We search among 12 crystals that contain nitrogen for one with a density of 6.863 g/cm³ within 0.200 g/cm³, computing one candidate at a time with PET-OMat-S in UPET 0.3.1.

The following table gives the known mean atomic mass of each candidate:

<table>
<tr><th>candidate</th><th>mean atomic mass (u)</th></tr>
<tr><td>Ca2NCl (R-3m)</td><td>32.40</td></tr>
<tr><td>GaBAsN (P3m1)</td><td>42.37</td></tr>
<tr><td>Y3AlInN5 (R3m)</td><td>47.86</td></tr>
<tr><td>Zr5C2N3 (R-3m)</td><td>52.22</td></tr>
<tr><td>Ga6As3PN2 (P1)</td><td>58.51</td></tr>
<tr><td>Hf3Si2GeN8 (Pm)</td><td>55.45</td></tr>
<tr><td>Ca2N (R-3m)</td><td>31.39</td></tr>
<tr><td>Ta3W2MoN6 (P3)</td><td>90.88</td></tr>
<tr><td>MgGeN2 (Pna2_1)</td><td>31.24</td></tr>
<tr><td>AlBSbN (P3m1)</td><td>43.39</td></tr>
<tr><td>HfTi4C2N3 (R3m)</td><td>43.60</td></tr>
<tr><td>B4PN3 (Cm)</td><td>14.53</td></tr>
</table>

For crystals that contain nitrogen, earlier results link a higher mean atomic mass with a higher density in most cases. The next choice relies on this. We start with MgGeN2. The calculation gives 4.291 g/cm³. Since the result is too low, we go to a higher mean atomic mass: HfTi4C2N3, at 43.60 u, gives 7.011 g/cm³. That is within the tolerance, so the search has found its crystal.